The question is which of 9 crystals of four elements has an effective electron mass of 0.117 mₑ, within 0.010 mₑ. The effective electron mass is calculated one candidate at a time with HLE17 in VASP 6.6.1. All calculations start from structures that r2SCAN had already relaxed. Earlier calculations give the band gap for every candidate. The following table lists them.

\begin{tabular}{lrr}
\hline
candidate & structure & band gap (eV) \\
\hline
AlInAsP & P3m1 & 1.11 \\
Ga2BSbAs2 & P3m1 & 0.84 \\
Li2GaInS4 & I-4 & 3.35 \\
MgZnHgS3 & P3m1 & 1.78 \\
Mg2GaAgSe4 & I-42m & 2.32 \\
Al2GaSbAs2 & I-4m2 & 1.14 \\
Ba2TiPbO6 & Fm-3m & 1.49 \\
Mg2Cd2HgTe5 & R3m & 1.06 \\
AlGa2In2P5 & R3m & 1.27 \\
\hline
\end{tabular}

Earlier results for crystals of four elements show that those with a larger band gap mostly have a larger effective electron mass. This trend guides the choice of candidates.

First, Al2GaSbAs2 is calculated. The result is 0.088 mₑ.

The target is higher than this result. A candidate with a larger band gap is therefore chosen. AlGa2In2P5, at 1.27 eV, gives 0.124 mₑ.

This crystal meets the requirement. The search ends after two runs.